Transverse speed of sound among crystals of space group P6/mmm that contain copper

Calculations with PBEsol in the unnamed plane-wave code are made, one candidate after another, to find which of 10 crystals of space group P6/mmm that contain copper reaches a transverse speed of sound of 2.9 km/s within 0.1 km/s.

The mean nearest-neighbour distance of each candidate, known from earlier calculations, is listed in the table below.

| candidate | mean nearest-neighbour distance (Å) |
|---|---|
| LaCu2 | 2.6776 |
| Nb4Cu3 | 2.5463 |
| Cu3W4 | 2.4811 |
| Cu2Mo | 2.4409 |
| ThCu2 | 2.6802 |
| TaCu2 | 2.4883 |
| Ta4Cu3 | 2.5534 |
| MgCu2 | 2.5244 |
| TiCu2 | 2.4521 |
| Ni3CuSn2 | 2.5463 |

Among crystals of space group P6/mmm that contain copper, a larger mean nearest-neighbour distance has generally gone together with a lower transverse speed of sound in earlier results, and the search makes use of this. For Cu3W4, the first candidate, the calculation yields 2.0 km/s. Since the value is too low, Cu2Mo is calculated next, its mean nearest-neighbour distance (2.4409 Å) being smaller. The result is 3.1 km/s. On a linear estimate from the two most recent results, the target corresponds to a mean nearest-neighbour distance near 2.4482 Å. The closest remaining candidate is TiCu2, at 2.4521 Å. Its result is 2.9 km/s. Since this result is within the tolerance, the crystal in question is the one looked for.